**Screening crystals that contain chromium by maximum atomic spin moment**

Looking for a maximum atomic spin moment of 2.86 μB within 0.09 μB among 11 crystals that contain chromium, calculating one candidate at a time with PBE in VASP. From earlier calculations we already know the volume per atom for every candidate. Here they are:

```
candidate               volume per atom (Å³)
La2Cr2In (Pbam)                        25.24
Sr2Cr2In (C2/c)                        29.32
Cr4MoGe3 (I4/mcm)                      13.92
Cr2NiSn2 (Pnma)                        17.09
Cr22WC6 (Fm-3m)                        10.25
Hf5CrSb9 (P4/n)                        23.49
CrNi3 (Pmmn)                           10.96
Ti2Cr3Ga3Au (P6_3/mcm)                 15.56
Cr3PdSi6 (C2/m)                        14.50
Rb7CrAs4 (Pmn2_1)                      37.50
CrGaCoRu (P-43m)                       12.65
```

For crystals that contain chromium, past results show volume per atom and maximum atomic spin moment mostly rising together: a larger volume per atom, a larger maximum atomic spin moment. That steers the search.

First candidate: Sr2Cr2In, with a maximum atomic spin moment of 3.76 μB.

The last result is above the target, so the search moves to a smaller volume per atom. Hf5CrSb9, with 23.49 Å³, gives 3.18 μB.

From a straight line through the last two results, we'd want a volume per atom near 20.27 Å³. Cr2NiSn2 comes nearest (17.09 Å³) and gives 2.84 μB.

That matches 2.86 μB within the tolerance, so this is our crystal.